Finding the strain along [100] under uniaxial stress that gives Na3HF2 (C2/m) the wanted volume per atom

The question is simple to state: what strain along [100] under uniaxial stress gives Na3HF2 (C2/m) a volume per atom of 13.39 Å³, to within 0.01 Å³? Calculations with PBE in GPAW provide the answer. For this question, I am limited to -1.6, -0.8, 0, +0.8 and +1.6 %.

I begin at 0 %, which gives 13.26 Å³. My result is too low at this point. Since stretching a crystal usually gives it more volume, the next setting should be +1.6 %. It gives 13.38 Å³. That meets the tolerance, and the search is complete.